Searching crystals that contain gallium for a given electronic permittivity

Exercise: which of 9 crystals that contain gallium has an electronic permittivity of 7.1, within 0.1? The electronic permittivity is calculated with PBE+D3(BJ) in the unnamed code, one candidate at a time. Below, band gap for each candidate, taken from earlier calculations.

```
candidate   structure  band gap (eV)
GaAlN2         P4/mmm            1.1
Li3AlGa2S6         C2            1.7
Al2GaBN4        P-6m2            1.8
GaS            P6_3mc            1.5
YGaN2           P-4m2            0.4
GaB3P2N2         Imm2            1.3
Li3Al2GaS6         C2            2.0
Al2Ga2Se3S       P3m1            1.1
LiGaS2          P-4m2            1.4
```

Earlier results for crystals that contain gallium show band gap and electronic permittivity mostly moving in opposite directions: a larger band gap, a lower electronic permittivity. The next candidate is chosen accordingly. Calculating Li3Al2GaS6 first yields an electronic permittivity of 5.1. Too low, so the next pick has a smaller band gap: Al2Ga2Se3S, 1.1 eV, giving 7.0. This crystal meets the tolerance and ends the search.